## Which of the crystals of three elements had the maximum zone-centre phonon frequency without LO shift we wanted

The search ran over 15 crystals of three elements, looking for a maximum zone-centre phonon frequency without LO shift of 641.91 cm⁻¹ within 20.00 cm⁻¹. Candidates were calculated one after another with PBEsol in the unnamed code.

From earlier calculations we already had the mean nearest-neighbour distance of each candidate, listed below.

\begin{tabular}{lrr}
\hline
candidate & structure & mean nearest-neighbour distance (Å) \\
\hline
Ta3MoN2 & P3m1 & 2.1383 \\
ZrTa6C7 & R-3m & 2.2265 \\
YGaO3 & R-3c & 2.0120 \\
Ti3SeS2 & Cm & 2.4525 \\
TiCo2Mo & Cmmm & 2.5760 \\
Rb5AgTe3 & P-62m & 3.2057 \\
AgAuSn8 & C222 & 2.8607 \\
HfZnO3 & R-3 & 2.0299 \\
Ga2CdO4 & spinel & 2.0301 \\
Al2SbP & R3m & 2.4478 \\
ZrSiN2 & P4/mmm & 2.2233 \\
Hf2GeN4 & P2\_1/m & 1.9425 \\
Sr2ClF3 & R3m & 2.4872 \\
Zn3PbS4 & P3m1 & 2.3774 \\
AuBS2 & I-42d & 2.0748 \\
\hline
\end{tabular}

We relied on a trend from earlier results for crystals of three elements: a larger mean nearest-neighbour distance mostly came with a lower maximum zone-centre phonon frequency without LO shift. Our first calculation was for Zn3PbS4 and gave a maximum zone-centre phonon frequency without LO shift of 333.99 cm⁻¹. That was too low, so the next crystal had a smaller mean nearest-neighbour distance. It was YGaO3, with 2.0120 Å, and it gave 706.39 cm⁻¹. Joining the last two results with a straight line, we put the target at a mean nearest-neighbour distance of roughly 2.0753 Å. We took AuBS2, the closest one left at 2.0748 Å, and got 623.00 cm⁻¹. So this was the crystal we had been looking for.